The task is to find the biaxial strain in the (0001) plane at which Y3AlO6 (R3) has a band gap of 5.54 eV, to within 0.03 eV. Calculations with r2SCAN, performed in VASP 6.6.1, provide the answer. Before the present calculations, all structures were relaxed with PBEsol. Calculations can be carried out only at the following settings: -1.6, -0.8, 0, +0.8 and +1.6 %.

A first calculation is made at 0 %. The result is 5.30 eV. Too low so far. To find out which way the value moves, we try −0.8 % and obtain 5.43 eV.

According to a straight line through the last two points, the target lies at roughly −1.48 %. At −1.6 %, the nearest available setting, the value is 5.55 eV. This meets the target: at −1.6 %, the value is 5.55 eV.